## Search among crystals of four elements for a target formation energy

Goal: find which of 11 crystals of four elements has a formation energy of -2.555 eV/atom, within 0.100 eV/atom. Candidates are calculated one at a time with MACE-MPA-0 in MACE. The table lists the mean nearest-neighbour distance of each candidate as obtained in earlier calculations.

| candidate | mean nearest-neighbour distance (Å) |
|---|---|
| CrW3MoN5 (P3m1) | 2.137 |
| NiAuPdSn (P3m1) | 2.548 |
| Al4In3As3P4 (R3m) | 2.470 |
| Rb3K3Ag2O2 (Pmmm) | 2.940 |
| Zr2HfSiO8 (R-3m) | 2.067 |
| Zr2TlSbO6 (Amm2) | 2.120 |
| RbScCuN2 (P-4m2) | 2.304 |
| GaIn3As2N2 (P3m1) | 2.291 |
| TiNbWC3 (P3m1) | 2.181 |
| K2TaNbO6 (P-31c) | 2.151 |
| Ba2CdOsO6 (Fm-3m) | 2.192 |

Earlier results for crystals of four elements show that those with a larger mean nearest-neighbour distance mostly have a higher formation energy. This guides the choice. Starting with RbScCuN2, we obtain a formation energy of -0.431 eV/atom. Since the value is too high, we pick Zr2HfSiO8, whose mean nearest-neighbour distance is smaller at 2.067 Å. The result is -3.084 eV/atom. A straight line through the last two results puts the target at a mean nearest-neighbour distance of about 2.114 Å. Of the remaining candidates, Zr2TlSbO6 comes nearest (2.120 Å) and gives -2.515 eV/atom. The target of -2.555 eV/atom is met, and the search ends with this crystal.